Sought: the biaxial strain in the (010) plane at which FeCoNiPt (Pmmm) has a strain normal to the plane of −4.15 %, within 0.40 %. Calculations with EAM in LAMMPS 22 Jul 2025. The available settings are limited to -2.4, -1.2, +1.2 and +2.4 %.

First run at −1.2 % gives 1.82 %. The result is too high, and a crystal that is stretched in a plane usually gets thinner across it. The search therefore continues with +1.2 %, giving −1.97 %. A straight line through the last two results points to about +2.6 %. The nearest setting, +2.4 %, gives −4.12 %. The search is complete after three runs, as this result lies within tolerance.